Using MACE-MPA-0 in MACE 0.3.16, we calculate the elastic constant C11 of 16 crystals that contain oxygen one at a time until one reaches 164 GPa, within 7 GPa.

As a starting point, the following table gives the volume per atom of each candidate, taken from earlier calculations.

| candidate | structure | volume per atom (Å³) |
|---|---|---|
| NaTi2BiO6 | P4mm | 13.56 |
| Mg2SnO4 | spinel | 11.62 |
| Sr2GaAgO4 | P4/mmm | 15.94 |
| LaYAl2O6 | R3 | 12.04 |
| KScTi2O6 | P4/mmm | 11.57 |
| BaCaC2O6 | R-3m | 14.67 |
| Sc4CuAg3O8 | R-3m | 14.01 |
| Mn2NiSnO6 | R3 | 11.06 |
| AlGaAg2O4 | R-3m | 12.02 |
| Zr2GeO6 | P-3m1 | 10.74 |
| GdLuO3 | P3m1 | 13.55 |
| NbAlPb2O6 | P4/mmm | 12.81 |
| NaCu3SO | R3m | 18.80 |
| LuCuO2 | R-3m | 14.67 |
| Ba2RuBiO6 | Fm-3m | 15.85 |
| BaY2FeO6 | R-3 | 15.72 |

Within crystals that contain oxygen, earlier results link a larger volume per atom to a lower elastic constant C11 in most cases, which offers a guide for the search.

The search starts with NbAlPb2O6, whose elastic constant C11 is found to be 294 GPa.

Since the value is too high, we move to a crystal with a larger volume per atom, namely Sr2GaAgO4 at 15.94 Å³. Its result is 162 GPa.

That crystal meets the target within the tolerance, so the search concludes here, having taken two runs.